# The maximum gap near the Fermi level of bromine-doped crystals and the search for a set value

Among 9 bromine-doped crystals, we look for a maximum gap near the Fermi level of 0.984 eV. A deviation of up to 0.100 eV is accepted. Candidates are calculated one by one with PBEsol, using the unnamed plane-wave code.

Here is the distance to the site's neighbours for each candidate, taken from earlier calculations.

| candidate | crystal structure | defect | mean distance to neighbours (Å) |
|---|---|---|---|
| Hf3TiSe8 | – | Br-doped, sheet, cell of 36 atoms | 2.7652 |
| GaAs | wurtzite | Br-doped, cell of 48 atoms | 2.7657 |
| SrTiO3 | I4/mcm | Br-doped, cell of 40 atoms | 2.4203 |
| Ga2HgSe4 | I-4 | Br-doped, cell of 35 atoms | 2.7319 |
| ZnS | R3m | Br-doped, cell of 30 atoms | 2.6259 |
| BaZrO3 | cubic perovskite | Br-doped, cell of 40 atoms | 2.5132 |
| AlN | wurtzite | Br-doped, cell of 72 atoms | 2.4539 |
| Sb4Te3S3 | – | Br-doped, sheet, cell of 20 atoms | 3.0999 |
| Ag3SeNO3 | R3c | Br-doped, cell of 32 atoms | 1.9034 |

We use a trend from earlier results. In bromine-doped crystals, the maximum gap near the Fermi level is mostly smaller when the distance to the site's neighbours is larger.

We start with Br-doped SrTiO3. The result is 1.922 eV. Above the target. Next candidate: Br-doped ZnS, with a larger distance to the site's neighbours of 2.6259 Å. Result: 1.882 eV. The result is above the target. Next: a crystal with a larger distance to the site's neighbours, namely Br-doped GaAs (2.7657 Å). Result: 0.348 eV. A straight line through the last two results reaches the target at a distance to the site's neighbours near 2.7077 Å. The closest candidate still left is Br-doped Ga2HgSe4 (2.7319 Å), which gives 0.924 eV. The result is within the tolerance of the target. We have found the crystal.